The aim is to find which of 12 films with (110) faces has an electron affinity of 4.4 eV to within 0.1 eV. Candidates are taken one at a time and calculated with PBEsol in GPAW 26.7.0. The table below gives the mean nearest-neighbour distance for each candidate, taken from earlier calculations.

\begin{tabular}{lrrr}
\hline
candidate & crystal structure & film & mean nearest-neighbour distance (Å) \\
\hline
CdS(110) & zinc blende & 10.4 Å & 2.4769 \\
SrTe(110) & rock salt & 7.0 Å & 3.2562 \\
SnSe2(110) & I-42d & 8.2 Å & 2.4757 \\
InAs(110) & zinc blende & 8.6 Å & 2.6165 \\
BaTe(110) & rock salt & 19.7 Å & 3.4142 \\
RbI(110) & CsCl type & 9.2 Å & 3.7345 \\
ZrPtGe(110) & half-Heusler & 8.7 Å & 2.5754 \\
NaNO2(110) & Imm2 & 8.9 Å & 1.5496 \\
Cs2NaInCl6(110) & Fm-3m & 14.8 Å & 2.7373 \\
TiSnS4(110) & Imma & 7.5 Å & 2.3842 \\
BAs(110) & zinc blende & 11.8 Å & 2.0414 \\
HgTe(110) & zinc blende & 11.5 Å & 2.7781 \\
\hline
\end{tabular}

In films with (110) faces, as earlier results show, the electron affinity mostly decreases as the mean nearest-neighbour distance becomes larger. This served as our guide in the search.

We start with Cs2NaInCl6(110), which gives 3.9 eV. To bring the value up, we take SnSe2(110), which has a smaller mean nearest-neighbour distance (2.4757 Å). This gives 4.8 eV. A linear estimate from the last two results gives a mean nearest-neighbour distance of about 2.5920 Å. The closest remaining candidate is ZrPtGe(110), at 2.5754 Å. It gives 3.9 eV. Too low, so we move to a smaller mean nearest-neighbour distance. The candidate CdS(110) has 2.4769 Å and gives 4.4 eV. This crystal therefore meets the requirement, which completes the search after four runs.